The question was at which pressure the lattice parameter c of ZrHfPb2O6 (P4/mmm) reached 4.147 Å, within 0.004 Å. We answered it with PBE calculations in Quantum ESPRESSO 7.5. The available settings were 0, 3, 6 and 9 GPa. No others could be used.

A first run at 0 GPa came out at 4.174 Å. The current value was too high. The next step followed from the fact that pressure usually shortens the lattice parameters. We chose 3 GPa. It gave 4.149 Å. This was within the tolerance. The search stopped.